Finding the strain along [001] under uniaxial stress at which VO2 (rutile) reaches a given volume per atom

At which strain along [001] under uniaxial stress does the volume per atom of VO2 (rutile) reach 9.67 Å³, within 0.01 Å³? PBEsol calculations in CP2K answer this. Calculations are available only at the following settings: -3.6, -2.4, -1.2 and 0 %.

At 0 %, the first run yields 9.71 Å³.
The value so far is too high. Since stretching a crystal usually gives it more volume, the next run uses −2.4 %, which gives 9.61 Å³.
A linear estimate from the last two runs points to about −1.0 %. The closest setting available is −1.2 %, which gives 9.67 Å³.
With this value inside the tolerance, the search is complete after three runs.